# Choosing the biaxial strain in the (001) plane for SiGe2SnO8 (C2/m) to reach a set volume per atom

Which biaxial strain in the (001) plane gives SiGe2SnO8 (C2/m) a volume per atom of 9.75 Å³, within 0.01 Å³? To find out, we ran MS2 calculations in VASP at several settings. We were able to run the calculations at -1, -0.5, 0, +0.5 and +1 %, and at no other settings.

At 0 %, the starting point, the result is 9.66 Å³. With the value too low, the choice of the next setting follows from the fact that stretching a crystal usually gives it more volume. Accordingly, +0.5 % is tried next, and it yields 9.71 Å³. Drawing a straight line through the two most recent points gives roughly +0.90 % for the target. The closest setting we can use is +1 %, and it yields 9.75 Å³. This lies within the tolerance, which completes the search.

The table below lists all runs described above, in the order in which they were made.

\begin{tabular}{lr}
\hline
strain (\%) & volume per atom (Å³) \\
\hline
0 & 9.66 \\
0.5 & 9.71 \\
1 & 9.75 \\
\hline
\end{tabular}